Selection of crystals of space group Pmma that contain oxygen by band gap

This search looked among 9 crystals of space group Pmma that contain oxygen for one with a band gap of 5.831 eV, within 0.200 eV. Candidates were calculated one after another using HSE06@PBE in GPAW. The structures used here had first been relaxed with PBE.

The following table lists the mean atomic mass of each candidate, which was known before any calculation.

```
candidate,mean atomic mass (u)
WMoO6,46.97
LiSbO2,40.17
HfSiO4,45.10
KLaZr2O6,45.64
LuYAl2O6,41.38
ZnCdSnO4,51.50
LaLuAl2O6,46.38
Sr6SiGeO2,65.84
HfSnO4,60.20
```

Candidates were chosen using a trend seen in earlier results for crystals of space group Pmma that contain oxygen, where a higher mean atomic mass mostly came with a smaller band gap. The first candidate was ZnCdSnO4, with a band gap of 1.956 eV. Being too low, this pointed to a crystal with a lower mean atomic mass. The choice was LuYAl2O6, with 41.38 u, and it gave 6.352 eV. Since the value was too high, KLaZr2O6 was calculated next, as its mean atomic mass of 45.64 u was higher. The result was 5.266 eV. The straight line through the two latest results met the target at a mean atomic mass of about 43.42 u, and HfSiO4, at 45.10 u, was the nearest candidate left. It gave 5.912 eV. The search ended here, since this crystal was the one being looked for.